## Adjustment of biaxial strain in the (0001) plane to reach a target density in NiSe2 (CdI2 type)

The aim is to determine at which biaxial strain in the (0001) plane the density of NiSe2 (CdI2 type) reaches 6.170 g/cm³, within 0.010 g/cm³. This is addressed with calculations at the rVV10 level in the unnamed code. Calculations are available only at -2.4, -1.2, 0, +1.2 and +2.4 %.

The search begins at -1.2 %, where the result is 6.366 g/cm³. Because stretching a crystal usually lowers its density, a value that is too high points to 0 % as the next setting. This run gives 6.303 g/cm³.

On a linear estimate from the last two points, the target would be met at about +2.5 %. A run at +2.4 %, the nearest setting available, gives 6.177 g/cm³. This is within the tolerance of the target, and the search ends here.